At which strain along [010] under uniaxial stress does the band gap of AlGa2N3 (Imm2) come to 2.91 eV, within 0.01 eV? This is answered with r2SCAN+rVV10+SOC in the unnamed code. Runs are available only at -1, 0, +1 and +2 %.

A first run is made at 0 %. The result is 2.96 eV. This lies above the target. To find the direction, a second run is made at -1 %. The result is 2.98 eV. By a linear estimate from the last two runs, the target lies at about +2.5 %. The next run is at +2 %, the closest setting. It gives 2.86 eV. A straight line through the last two points crosses the target at about +0.7 %. The run at +1 %, the nearest setting, gives 2.91 eV. With this, the target is reached. Four runs were needed in total.